We want the share of Ge replaced by Si at which NdMn6Ge6 (P6/mmm) has a lattice parameter c of 8.139 Å. A tolerance of 0.010 Å is allowed. The runs use PBE in VASP. The available settings are 0, 16.7, 50 and 83.3 %. No other values can be run.

First run: 50 %. Result: 8.055 Å.

That is below the target. A single run cannot tell the direction, so we also try 0 %. It gives 8.192 Å.

The last two runs define a straight line. It meets the target at roughly 19 %. At 16.7 %, the nearest setting, we get 8.139 Å.

The result lies within the tolerance, so the search is over.

Below are all the runs from above. They appear in the order in which they were made.

| share replaced (%) | c (Å) |
|---|---|
| 50 | 8.055 |
| 0 | 8.192 |
| 16.7 | 8.139 |